**Search over biaxial strain in its plane for the band gap of PbSeO3 (single layer)**

Search over biaxial strain in its plane for PbSeO3 (single layer). Goal: band gap = 3.77 eV within 0.02 eV. Runs: PBE, GPAW. Crystal structures were relaxed with PBEsol before these calculations. Runs are available only at -1.5, 0, +1.5 and +3 %.

Start at +1.5 %. Result: 3.63 eV. Low by more than the tolerance. Second point at +3 %: 3.53 eV.

Estimate by straight line: -0.6 %. Next run at 0 %: 3.72 eV. Continue further, to -1.5 %: 3.80 eV. Search ends without a match. The target, 3.77 eV, falls between the results for the adjacent settings -1.5 % and 0 %, and both miss the tolerance. -1.5 % comes closest with 3.80 eV. A straight line between them crosses the target near -0.9 %.

Table of runs, in the sequence in which they were carried out:

```json
[
  {"strain (%)": 1.5, "band gap (eV)": 3.63},
  {"strain (%)": 3, "band gap (eV)": 3.53},
  {"strain (%)": 0, "band gap (eV)": 3.72},
  {"strain (%)": -1.5, "band gap (eV)": 3.80}
]
```